Target: a maximum zone-centre phonon frequency without LO shift of 76.87 cm⁻¹, within 10.00 cm⁻¹. Candidates: 12 crystals of two elements. Method: CHGNet 0.3.0+D3(BJ) in the chgnet package, one calculation per candidate. Earlier calculations already give the mean nearest-neighbour distance of each candidate:

| candidate | structure | mean nearest-neighbour distance (Å) |
|---|---|---|
| HgTe | zinc blende | 2.84 |
| SnSe2 | CdI2 type | 2.73 |
| Bi2O3 | Fd-3m | 2.15 |
| InSe | R3m | 2.66 |
| GaS | P-6m2 | 2.34 |
| HfSe2 | CdI2 type | 2.66 |
| InS | P-6m2 | 2.54 |
| MgTe | zinc blende | 2.77 |
| GaTe | P-6m2 | 2.55 |
| CdTe | zinc blende | 2.82 |
| WSe2 | P6_3/mmc | 2.54 |
| CrF2 | P2_1/c | 2.03 |

Among crystals of two elements, a larger mean nearest-neighbour distance has mostly gone with a lower maximum zone-centre phonon frequency without LO shift in earlier results. That is used here to pick candidates. We start with GaS. Its maximum zone-centre phonon frequency without LO shift comes out at 297.75 cm⁻¹. That is too high, so a crystal with a larger mean nearest-neighbour distance is next: MgTe, whose mean nearest-neighbour distance is 2.77 Å. It gives 163.23 cm⁻¹. Above target. Next is HgTe, chosen for its larger mean nearest-neighbour distance (2.84 Å), and it gives 70.96 cm⁻¹. That is a match, which ends the search after three runs.